**Finding the share of Si replaced by Al that gives HfTiSi2 (P2_1/m) the wanted lattice parameter a**

To find the share of Si replaced by Al that brings the lattice parameter a of HfTiSi2 (P2_1/m) to 5.20 Å, within a tolerance of 0.01 Å, a sequence of PET-MAD-S 1.6 calculations was run with UPET. In practice this question can only be addressed at 0, 6.25, 12.5 and 25 %, since these are the only settings at which runs are possible.

Starting at 12.5 %, one obtains 5.16 Å. This value is too low, and since a single run cannot show which direction to take, a second run is made at 0 %, giving 5.12 Å. Linear estimation from the two most recent results places the target near 25.0 %. The closest setting on offer is 25 %, where the result is 5.20 Å. This lies within the tolerance, and the search ended there.